**The formation energy of crystals of four elements and the search for a prescribed value**

Among 14 crystals of four elements, a crystal is sought whose formation energy is −2.3303 eV/atom, to within 0.1000 eV/atom. For this purpose the formation energy is calculated candidate by candidate with MACE-MPA-0 using MACE.

The mean nearest-neighbour distance of each candidate is known from earlier calculations and is listed in the table below.

| candidate | mean nearest-neighbour distance (Å) |
|---|---|
| TiV2W3N6 (Imm2) | 2.123 |
| CoNiGeS4 (Cm) | 2.232 |
| TiSiSn2O8 (Pm) | 1.927 |
| FeNi4Pd2Pt (P4mm) | 2.553 |
| BaTiNi2Sb2 (R3m) | 2.600 |
| Ge3PbSe2S2 (Imm2) | 2.545 |
| Al6Sb2P3N (P3m1) | 2.329 |
| RbLuTi2O6 (Amm2) | 2.007 |
| MgSiAsP (I2_12_12_1) | 2.371 |
| ScAl2InO6 (R32) | 1.977 |
| TaPtIrW (Pmm2) | 2.774 |
| RbScFeN2 (P-4m2) | 2.296 |
| HfTi2GeO8 (P2) | 1.939 |
| Ba2SrSn3O9 (Cmmm) | 2.245 |

Earlier results for crystals of four elements show that those with a larger mean nearest-neighbour distance mostly have a higher formation energy. This is used to guide the choice of candidates.

The calculation is first performed for CoNiGeS4, yielding a formation energy of −0.2988 eV/atom. This result is too high, so a crystal with a smaller mean nearest-neighbour distance is taken next: TiSiSn2O8, with a mean nearest-neighbour distance of 1.927 Å. It gives −2.3136 eV/atom. With this, the crystal that was sought has been found.